For NbWS4 (P-3m1), I look for the biaxial strain in the (0001) plane that brings the volume per atom to 17.533 Å³, with a tolerance of 0.030 Å³. Each run is a PBE+D3(BJ) calculation in VASP. I can only run the calculation at the following settings: -2.25, -1.5, -0.75 and 0 %.

My first run is at 0 %. The result is 17.999 Å³. My result is too high at this point. Since stretching a crystal usually gives it more volume, the next setting should be -0.75 %. It gives 17.756 Å³. A linear estimate based on the last two runs gives about -1.44 %. Since -1.5 % is the nearest setting available, I run it and find 17.536 Å³. With 17.536 Å³ at -1.5 %, the target of 17.533 Å³ is met after three runs.

To close, I list the runs described above in the table below, kept in the order in which I ran them.

| strain (%) | volume per atom (Å³) |
|---|---|
| 0 | 17.999 |
| -0.75 | 17.756 |
| -1.5 | 17.536 |